# Search for a target volume per atom among crystals of three elements

The aim is to find which of 11 crystals of three elements has a volume per atom of 22.25 Å³, within 0.70 Å³. The volume per atom is calculated for one candidate at a time with LDA in CP2K.

Known values of the mean atomic mass for all candidates are given in the table.

```
candidate  structure  mean atomic mass (u)
MgZn3S4          R3m                  43.6
Ga3InTe4        P3m1                 104.3
Al6FeMo         C2/m                  39.2
Ca3ZnO4         R-3m                  31.2
ZnIn2Se4         I-4                  87.3
Mg8Si3Pb       Pm-3m                  40.5
YVO4        I4_1/amd                  34.0
Ga2Se3S2          Cm                  62.9
Mg4CuO5       I4/mmm                  24.1
Mg4Te3Se        Pmm2                  69.9
Si3Ge3Sn2       P3m1                  67.4
```

Among crystals of three elements, earlier calculations indicate that those with a higher mean atomic mass generally also have a larger volume per atom, and the selection was made on this basis.

The first candidate is Ga3InTe4, with a calculated volume per atom of 30.52 Å³.

The result lies above the target, so Mg4Te3Se, whose mean atomic mass is lower at 69.9 u, is calculated next. It yields 31.16 Å³.

The result for Mg4Te3Se moved away from the target, contrary to the rule of thumb, so the mean atomic mass does not alone determine the outcome. The search continues. To lower the result, a candidate with a lower mean atomic mass is selected: Al6FeMo (39.2 u), giving 13.62 Å³.

The straight line through the two latest results indicates a mean atomic mass of about 54.3 u. Among those left, Ga2Se3S2, at 62.9 u, is nearest. It yields 22.18 Å³.

The search concludes with Ga2Se3S2, whose value of 22.18 Å³ meets the target after four runs.